**Search over strain along [001] under uniaxial stress for the target uniaxial stress of MnNi (P4/mmm)**

The question is which strain along [001] under uniaxial stress gives MnNi (P4/mmm) a uniaxial stress of 2.29 GPa, within 0.30 GPa. It was answered by calculations with PBEsol in Quantum ESPRESSO. Calculations are available only at the following settings: -1.5, -0.75, +0.75 and +1.5 %.

The first run, at -1.5 %, gives -2.79 GPa. The value so far is too low. Since more stretching needs more tensile stress, the next setting to try is -0.75 %, which gives -1.40 GPa. A straight-line estimate through the last two runs lands at about +1.24 %. Since +1.5 % is the nearest available setting, that was run next, giving 2.90 GPa. Since the runs at -0.75 % and +1.5 % bracket the target, we tried +0.75 %, which lies between them, and obtained 1.48 GPa. Here the available settings are simply too coarse. The target of 2.29 GPa falls between neighbouring settings +0.75 % and +1.5 %, and neither result is within the tolerance. Interpolating in a straight line gives about +1.18 %. The closest actual result is 2.90 GPa, for +1.5 %.

For reference, here are the runs from this entry in the order in which they were done.

```
strain (%)  uniaxial stress (GPa)
-1.5                        -2.79
-0.75                       -1.40
1.5                          2.90
0.75                         1.48
```